Strain along [010] under uniaxial stress required for a given density of TiAlW (Fmm2)

Calculations with PBEsol in VASP 6.6.1 are used to find the strain along [010] under uniaxial stress that brings the density of TiAlW (Fmm2) to 9.253 g/cm³ within 0.005 g/cm³. Only the following settings can be evaluated: -2.4, -1.6, -0.8 and 0 %.

An initial run is made at 0 % and gives 9.154 g/cm³. The value so far is too low. Since stretching a crystal usually lowers its density, the next run uses -1.6 %, which gives 9.223 g/cm³. Drawing a straight line through the two most recent results gives an estimate of about -2.30 %. At -2.4 %, the nearest setting available, the value is 9.256 g/cm³. This satisfies the tolerance, and the search is concluded.